The aim was to find, among 12 crystals that contain bismuth, one whose band gap is 1.781 eV to within 0.100 eV, calculating candidates one after another with PBE in VASP.

Earlier calculations give the mean nearest-neighbour distance of each candidate, listed below.

| candidate | mean nearest-neighbour distance (Å) |
|---|---|
| Ba2NbBiO6 (P4/mmm) | 2.27 |
| Sc2BiN3 (Immm) | 2.26 |
| NaNb2BiO6 (P4mm) | 2.13 |
| In2Pd2Bi (P3m1) | 2.81 |
| Na2BiSbSeS3 (Imm2) | 2.80 |
| YSc2BiO6 (P-3m1) | 2.13 |
| SrCaCu2Bi4 (P4mm) | 3.03 |
| ScGaBi2O6 (R3) | 2.07 |
| Ca2TaBiO6 (Pmm2) | 2.06 |
| KLi6BiO6 (R-3m) | 2.06 |
| BiF3 (Pnma) | 2.32 |
| GaBiO3 (C2/m) | 2.05 |

Earlier results for crystals that contain bismuth show that those with a larger mean nearest-neighbour distance mostly have a smaller band gap, which guides the choice among these candidates. The first candidate is YSc2BiO6, whose band gap comes out as 1.464 eV. As this falls short of the target, we moved to GaBiO3, a crystal with a smaller mean nearest-neighbour distance (2.05 Å), which gives 1.687 eV. The result falls within the tolerance, so this is the crystal the search was looking for.